To find which of 13 crystals of four elements comes within 0.090 km/s of a transverse speed of sound of 3.285 km/s, I ran PET-MAD-S 1.6 in UPET 0.3.1 for one candidate at a time. Below is the volume per atom of each candidate, taken from earlier calculations.

```
candidate	volume per atom (Å³)
AlGa2Sb2As (Imm2)	26.9
Zn3Hg3Te4Se2 (P3m1)	29.9
Hf2TiC2N (P3m1)	11.5
Ca12AsP3N4 (Pm)	20.9
Ta2NbWS8 (P2/m)	19.0
GaIn3As2N2 (Pmm2)	20.0
Sc3Ga4InN8 (P1)	13.0
Si8Ge6SnPb5 (Pm)	26.7
BeCd3SeS3 (P3m1)	23.3
Ta2NbWC4 (R3m)	11.0
Ag2SnTe2Se (Cmc2_1)	31.7
Ga6SbAs3N2 (P3m1)	19.7
BaScGeF (P4/nmm)	25.6
```

In earlier results for crystals of four elements, the transverse speed of sound was mostly lower where the volume per atom was larger. I took this as the guide for the search. First candidate: GaIn3As2N2, giving 2.473 km/s. The result is below the target, so I took Sc3Ga4InN8, with a smaller volume per atom of 13.0 Å³. It gives 3.550 km/s. That is too high, so the next candidate has a larger volume per atom: Ta2NbWS8, at 19.0 Å³. It gives 3.198 km/s. So this crystal is the one that was wanted, and no further candidates need to be checked.